## Search over biaxial strain in the (001) plane for a target mean nearest-neighbour distance of La2Mn3Ir3Ge4 (P2/m)

The biaxial strain in the (001) plane giving a mean nearest-neighbour distance of 2.6119 Å ± 0.0020 Å for La2Mn3Ir3Ge4 (P2/m) is sought. Runs are made with PBEsol in the unnamed plane-wave code. The available settings are limited to -1.5, -0.75, 0, +0.75 and +1.5 %.

Starting at 0 %, a value of 2.5901 Å is found. The value so far is too low. Since stretching a crystal usually moves its atoms apart, the next setting was taken on the side this indicates: +1.5 %, which gave 2.6114 Å. This meets the target of 2.6119 Å within the tolerance. No further runs were made.